Selecting from crystals that contain boron by density

The question is which of 11 crystals that contain boron reaches a density of 4.3 g/cm³, with a tolerance of 0.1 g/cm³. PBE+D3 calculations in VASP 6.6.1 test one candidate at a time. Known for all candidates is the mean atomic mass, listed here:

\begin{tabular}{lrr}
\hline
candidate & structure & mean atomic mass (u) \\
\hline
AlB3As4 & P-6m2 & 45 \\
AlB3N4 & P-6m2 & 14 \\
B2SbP & R3m & 44 \\
AlBP2 & P3m1 & 25 \\
InB3As4 & P-43m & 56 \\
B2PN & Cm & 17 \\
B2PN & P-6m2 & 17 \\
AlBP2 & P-4m2 & 25 \\
BN & zinc blende & 12 \\
BP & NiAs type & 21 \\
AlB3P4 & P-6m2 & 23 \\
\hline
\end{tabular}

For crystals that contain boron, earlier results show that the density is mostly higher when the mean atomic mass is higher, so the next candidate is chosen with that in mind.

First up is AlBP2 (P-4m2), with a result of 2.6 g/cm³.

The result is too low. Next is AlB3As4, whose mean atomic mass is higher at 45 u, and it gives 3.6 g/cm³.

Too low, so the search moves to a higher mean atomic mass. InB3As4, at 56 u, gives 5.4 g/cm³.

After three runs, the search ends without a match. The results and the search rule point to a mean atomic mass between 45 u and 56 u, and none of the remaining untried candidates lies in that range. The closest was AlB3As4, with 3.6 g/cm³.